Biaxial strain in the (0001) plane as a control parameter for the mean nearest-neighbour distance of SiGe3 (R3m)

Calculations with PET-OMat-S in UPET are used to locate the biaxial strain in the (0001) plane at which SiGe3 (R3m) has a mean nearest-neighbour distance of 2.417 Å, within 0.001 Å. Calculations are available only at -2.25, -1.5, -0.75 and 0 %.

A first calculation at -1.5 % yields 2.426 Å. It is known that stretching a crystal usually moves its atoms apart. Given a result that is too high, the search continued with -2.25 %, which gave 2.417 Å. The run at -2.25 % gives 2.417 Å, which meets the target of 2.417 Å. The search took two runs.